# Tuning the volume per atom of Al2SeS (P3m1) by biaxial strain in the (0001) plane

The question here concerns Al2SeS (P3m1): for what biaxial strain in the (0001) plane is its volume per atom equal to 23.252 Å³, within 0.050 Å³? I address it with PBE+D3(BJ), as implemented in GPAW. Calculations are available only at the following settings: -0.8, 0, +0.8 and +1.6 %.

The run at 0 %, with which I began, gives 22.877 Å³. The search has so far produced a value that is too low. As stretching a crystal usually gives it more volume, the setting to try next is +1.6 %. Its result is 23.393 Å³.

From the last two runs, a linear estimate puts the target at roughly +1.16 %. At +0.8 %, the nearest available setting, the result is 23.141 Å³. The closest I can get is +0.8 %, which gives 23.141 Å³. The target of 23.252 Å³ lies between the results for +0.8 % and +1.6 %, neighbouring settings with no other available setting between them, and neither is within the tolerance. Joining the two results by a straight line, I find the target at about +1.15 %.

All of the runs discussed so far appear in the table that follows, in the order in which I performed them.

<table>
<tr><th>strain (%)</th><th>volume per atom (Å³)</th></tr>
<tr><td>0</td><td>22.877</td></tr>
<tr><td>1.6</td><td>23.393</td></tr>
<tr><td>0.8</td><td>23.141</td></tr>
</table>